Target: a formation energy of -2.92 eV/atom, within 0.10 eV/atom, among 12 crystals of space group Cmmm. Each candidate is calculated separately with PBEsol in GPAW 26.7.0. Here is the mean nearest-neighbour distance for each candidate, taken from earlier calculations.

```
candidate    mean nearest-neighbour distance (Å)
BaCaZr2O6                                  2.192
W3MoSi8                                    2.595
Y2PF3                                      2.249
Mg3ZnO4                                    2.104
Y2MgNiAu                                   2.799
Mn3Zn2Ag                                   2.645
Ti3SiO8                                    1.862
Al4CuIr                                    2.529
Au7Pd                                      2.854
Co2NiPd                                    2.512
Al6Co2Cu3Rh                                2.510
AlIn                                       3.036
```

Guide for the choice: in earlier results for crystals of space group Cmmm, those with a larger mean nearest-neighbour distance mostly also have a higher formation energy.

Y2MgNiAu goes first and comes out at -0.58 eV/atom. That's too high, so next is a crystal with a smaller mean nearest-neighbour distance: Y2PF3, at 2.249 Å. It gives -2.94 eV/atom. That is the one. Finished after two runs.